## Which of the crystals of space group Pmn2_1 comes closest to the wanted longitudinal speed of sound

This page tracks a search through 11 crystals of space group Pmn2_1 for a longitudinal speed of sound of 6.4 km/s within 0.2 km/s, with each candidate calculated separately in MACE at the MACE-MPA-0+D3(BJ) level. Earlier calculations already give the volume per atom of each candidate, as listed in the table below.

| candidate | volume per atom (Å³) |
|---|---|
| ScTiO3 | 9.7 |
| GaAlN2 | 10.9 |
| GaAlSb2 | 28.8 |
| ZrGeO4 | 11.3 |
| GaAlP2 | 20.3 |
| In2SeS | 24.7 |
| HfGeO4 | 11.0 |
| HfSnO4 | 12.5 |
| CdBi2O6 | 14.6 |
| ScInO3 | 11.3 |
| GaAlAs2 | 22.8 |

For crystals of space group Pmn2_1, earlier results suggest that the volume per atom and the longitudinal speed of sound mostly move in opposite directions, so those with a larger volume per atom tend to have a lower longitudinal speed of sound. This guides the choice.

A first calculation for ScTiO3 gives a longitudinal speed of sound of 8.2 km/s. Because the result is too high, we choose CdBi2O6 next, whose volume per atom of 14.6 Å³ is larger. Its value is 4.5 km/s. Fitting a straight line through the two most recent results gives a volume per atom of about 12.1 Å³, and the nearest remaining candidate, HfSnO4 at 12.5 Å³, yields 6.4 km/s. This crystal therefore fulfils the search, which ends after three runs.